**Crystals that contain aluminium: screening for a target effective electron mass**

Our aim is a crystal with an effective electron mass of 0.29 mₑ, within 0.02 mₑ, among 14 crystals that contain aluminium. We calculate candidates one after the other with vdW-DF-C09 in SIESTA. We relax the crystal structures with PBE before these calculations.

The table shows the band gap of every candidate, taken from earlier calculations.

| candidate | structure | band gap (eV) |
|---|---|---|
| Y2Al5BN8 | P3m1 | 1.565 |
| AlGaO3 | Cm | 2.859 |
| Al5GaAs5P | Pm | 1.360 |
| Zn2Al3GaO8 | Cm | 2.246 |
| Al5GaSb2As3P | Pm | 0.590 |
| Al5GaSb5P | Pm | 0.451 |
| AlGaS3 | C2/m | 1.354 |
| Al5GaInAs7 | Cm | 1.133 |
| AlGaCu2O4 | P-3m1 | 1.237 |
| LaYAl2O6 | R32 | 4.509 |
| AlGaIn2O6 | P-6m2 | 1.472 |
| ScAlCu2O4 | P-3m1 | 1.833 |
| La2LuAlO6 | Pm | 3.606 |
| Al5GaSb4AsP | Pm | 0.467 |

Earlier results for crystals that contain aluminium show that those with a larger band gap mostly have a larger effective electron mass, and this guides the choice. Our first calculation, for La2LuAlO6, yields an effective electron mass of 0.50 mₑ. To bring the value down, we take AlGaO3, a crystal with a smaller band gap of 2.859 eV. The result is 0.30 mₑ. With this result the crystal matches 0.29 mₑ, and the search stops after two runs.